Target bulk modulus among crystals with the rock-salt structure

Search over 13 crystals with the rock-salt structure for a bulk modulus of 261 GPa within 10 GPa. Method: AM05 in Quantum ESPRESSO 7.5, one candidate per run.

Each candidate's volume per atom, taken from earlier calculations, is listed below.

| candidate | volume per atom (Å³) |
|---|---|
| CdO | 13.11 |
| ScSe | 19.66 |
| SnSe | 26.38 |
| ScN | 11.17 |
| ScSb | 24.43 |
| ScS | 17.04 |
| TaC | 10.92 |
| TaN | 10.45 |
| InN | 12.60 |
| ScAs | 19.85 |
| ZrN | 11.79 |
| VC | 8.69 |
| HfN | 11.39 |

Earlier results for crystals with the rock-salt structure show that those with a larger volume per atom mostly have a lower bulk modulus. This guides the choice.

For ScSe, tried first, the bulk modulus comes out at 90 GPa.

The result is too low. TaC, with the smaller volume per atom of 10.92 Å³, follows and gives 347 GPa.

The last two results, joined by a straight line, point to a volume per atom near 13.84 Å³. CdO, at 13.11 Å³, comes nearest and gives 139 GPa.

By a straight line through the last two results, the target lies at a volume per atom of about 11.83 Å³, so ZrN (11.79 Å³) is next: 268 GPa.

This matches 261 GPa within the tolerance, so this crystal is the one looked for.